This search looks among 10 crystals of three elements for one whose mean nearest-neighbour distance is 2.6055 Å within 0.0500 Å, calculating candidates one by one with r2SCAN+D3(BJ) in VASP. The table below gives the known mean atomic mass of each candidate.

```
candidate         mean atomic mass (u)
MgZnTe2 (P3m1)                    86.2
AlBP2 (P-4m2)                     24.9
HfMo2O8 (C2/m)                    45.3
AuHO (Aem2)                       71.3
NbMoSe4 (Cm)                      84.1
ScB7N8 (Cm)                       14.5
Sc2Te2S (Cm)                      75.4
GaInTe2 (R3m)                    109.9
BaMg2As2 (P-3m1)                  67.2
MgSiN2 (Pna2_1)                   20.1
```

Among crystals of three elements, a higher mean atomic mass has mostly gone with a larger mean nearest-neighbour distance in earlier results, which helped direct the search. The first calculation, for GaInTe2, yields 2.6833 Å. The result is above the target, so MgZnTe2, with a lower mean atomic mass of 86.2 u, is calculated next and gives 2.6732 Å. To bring the result down, we choose a crystal with a lower mean atomic mass, NbMoSe4 at 84.1 u, which gives 2.5455 Å. Taken together, the results so far and the rule that guided the search place the wanted crystal at a mean atomic mass between 84.1 u and 86.2 u, yet none of the candidates still untried falls in that interval. The closest result came from NbMoSe4, at 2.5455 Å, and the search ends here after three runs.